**Pressure as a control parameter for the density of Hf2WSiO8 (P3m1)**

The aim was to identify the pressure at which Hf2WSiO8 (P3m1) has a density of 3.80 g/cm³, within 0.02 g/cm³. To this end, MACE-MPA-0 calculations were carried out with MACE. The search is limited to the values 0, 2, 4 and 8 GPa, at which calculations can be performed.

A first run at 0 GPa gave 3.71 g/cm³. The value obtained so far was too low. Since pressure raises the density, the search moved to 4 GPa, which gave 3.87 g/cm³.

A linear estimate based on the last two results places the target near 2.2 GPa. The closest available setting is 2 GPa, at which 3.79 g/cm³ was obtained. With this value, the target is reproduced within the tolerance, and the search was terminated.